# Matching a target band gap within a set of crystals of space group P3m1 that contain chlorine

The task is to find, among 9 crystals of space group P3m1 that contain chlorine, a crystal with a band gap of 1.14 eV within 0.05 eV. We calculate one candidate after another with HSE06, using VASP. We first relax all structures with PBE+D3(BJ) and then carry out the calculations on them. Each candidate comes with a known mean atomic mass, listed in the table below.

```json
[
  {"candidate": "CdHgAsCl", "mean atomic mass (u)": 106},
  {"candidate": "MgZnAsCl", "mean atomic mass (u)": 50},
  {"candidate": "Zn2NCl", "mean atomic mass (u)": 45},
  {"candidate": "TiAsCl", "mean atomic mass (u)": 53},
  {"candidate": "Be2BiCl", "mean atomic mass (u)": 66},
  {"candidate": "Zn2PCl", "mean atomic mass (u)": 49},
  {"candidate": "Hg2PCl", "mean atomic mass (u)": 117},
  {"candidate": "CuBiSbCl", "mean atomic mass (u)": 107},
  {"candidate": "MgCdAsCl", "mean atomic mass (u)": 62}
]
```

Earlier results for crystals of space group P3m1 that contain chlorine show that those with a higher mean atomic mass mostly have a smaller band gap. I use this to guide the choice.

Our first calculation treats MgZnAsCl and gives a band gap of 0.54 eV.

Since the last value is too low, the next candidate is Zn2NCl, with a lower mean atomic mass of 45 u. We obtain 1.13 eV.

We reach the target with Zn2NCl, which gives 1.13 eV, after two runs in total.